Finding a crystal with a target c-axis thermal expansion coefficient at 300 K among crystals of space group R3m

The question is which of 8 crystals of space group R3m has a c-axis thermal expansion coefficient at 300 K of 6.1 ×10⁻⁶/K, within 0.1 ×10⁻⁶/K. The c-axis thermal expansion coefficient at 300 K was calculated for one candidate at a time, with PBEsol in Quantum ESPRESSO 7.5. Earlier calculations provide the bulk modulus for every candidate, as shown in the following table.

| candidate | bulk modulus (GPa) |
|---|---|
| GeTe | 44 |
| InAlN2 | 162 |
| ZnBeS2 | 86 |
| AlBPN | 171 |
| MgGeN2 | 138 |
| AlBSbN | 116 |
| GaBAs2 | 93 |
| AlBAsN | 153 |

Among crystals of space group R3m, a higher bulk modulus has generally gone together with a smaller c-axis thermal expansion coefficient at 300 K in earlier results. The selection here is guided accordingly.

For the first candidate, AlBSbN, the c-axis thermal expansion coefficient at 300 K comes out as 5.4 ×10⁻⁶/K.

That is too low, so the next candidate should have a lower bulk modulus: GaBAs2, at 93 GPa. It gave 5.2 ×10⁻⁶/K.

For GaBAs2, the outcome departed from the target instead of approaching it, indicating that the bulk modulus is only a rough guide. Since the result is below the target, I chose a crystal with a lower bulk modulus, namely ZnBeS2 (86 GPa), which gave 6.1 ×10⁻⁶/K.

With this result, the crystal sought has been found, after three runs.